## Screening crystals of space group Pmmm by mean nearest-neighbour distance

Calculations with PBEsol in VASP 6.6.1 are run on one candidate at a time to find which of 14 crystals of space group Pmmm has a mean nearest-neighbour distance of 2.32 Å, within 0.03 Å. The known mean atomic masses of the candidates are given in the table that follows.

| candidate | mean atomic mass (u) |
|---|---|
| MnHgTe2 | 127.68 |
| YIn3N4 | 61.17 |
| Ca3MgO4 | 26.07 |
| Ca3Ce3Sn2 | 97.25 |
| Sc2ZrAs2SeS | 63.14 |
| Hf2NbWGe8 | 101.23 |
| AlCo2Rh | 61.94 |
| TiTaSi2 | 71.25 |
| TiTaMo2 | 105.18 |
| Fe2CoNi4Pt | 75.06 |
| Mn2GaPt | 93.67 |
| Co3PtSi8 | 49.71 |
| Pb4TeSeS2 | 137.44 |
| CsRbO2 | 62.59 |

Since earlier results for crystals of space group Pmmm show that those with a higher mean atomic mass mostly also have a larger mean nearest-neighbour distance, the mean atomic mass served as a guide in choosing the next candidate.

The search starts with Pb4TeSeS2, whose mean nearest-neighbour distance comes out at 3.02 Å.

The result is too high. A crystal with a lower mean atomic mass is chosen next, namely Sc2ZrAs2SeS, with 63.14 u, and the calculation gives 2.63 Å.

Since the value lies above the target, the search moves to a lower mean atomic mass and takes Ca3MgO4 (26.07 u), which yields 2.28 Å.

Since the value lies below the target, the search moves to a higher mean atomic mass and takes Co3PtSi8 (49.71 u), which yields 2.31 Å.

This crystal is the one that was looked for, and the search stopped here.